Density of ReSnSe3S (P3m1) as a function of biaxial strain in the (0001) plane

At what biaxial strain in the (0001) plane is the density of ReSnSe3S (P3m1) equal to 7.423 g/cm³, within 0.009 g/cm³? PBE+D3(BJ) calculations in VASP give the answer. The available settings are -3, -2, -1 and 0 %, and no others can be run.

At 0 % the result is 7.360 g/cm³. So far the result is too low. Because stretching a crystal usually lowers its density, the search moves to -2 %, which gives 7.511 g/cm³. By a straight line through the last two points, the target lies at about -0.8 %. -1 % is the nearest setting and gives 7.423 g/cm³. The result lies within the tolerance, so no further run is needed.

All runs described above are collected here in the order of execution.

| strain (%) | density (g/cm³) |
|---|---|
| 0 | 7.360 |
| -2 | 7.511 |
| -1 | 7.423 |